For TaMn6Al3As3 (P-6m2), we search for the biaxial strain in the (0001) plane that gives a net spin moment per atom of 0.872 μB within 0.005 μB. The calculations use PBEsol in Quantum ESPRESSO. The available settings are -3.6, -2.4, -1.2 and 0 %, and no others.

The search begins at -2.4 %, where the result is 0.842 μB. The value is too low. With only one run we cannot tell the direction, so we try -3.6 % as well and obtain 0.787 μB.

From a linear estimate through the last two runs, the target lies at about -1.7 %. The closest setting we can use is -1.2 %, which gives 0.872 μB. This is close enough to the target of 0.872 μB, which ends the search after three runs.

The following table gathers all runs from this section in the order of their execution.

<table>
<tr><th>strain (%)</th><th>net moment per atom (μB)</th></tr>
<tr><td>-2.4</td><td>0.842</td></tr>
<tr><td>-3.6</td><td>0.787</td></tr>
<tr><td>-1.2</td><td>0.872</td></tr>
</table>